Calculations with PBEsol in Quantum ESPRESSO 7.5 are used to find the strain along [001] under uniaxial stress that brings the Debye temperature of Sc2AlN3 (I4/mmm) to 925.5 K within 2.0 K. Only the following settings can be evaluated: 0, +1.5, +3 and +4.5 %.

An initial run is made at 0 % and gives 944.8 K.

The opening run was placed at the end of the range and returned a value above the target. This leaves candidate settings on one side only. The run at +3 % follows and yields 926.0 K. The result agrees with the target of 925.5 K within the tolerance, so no further runs are needed.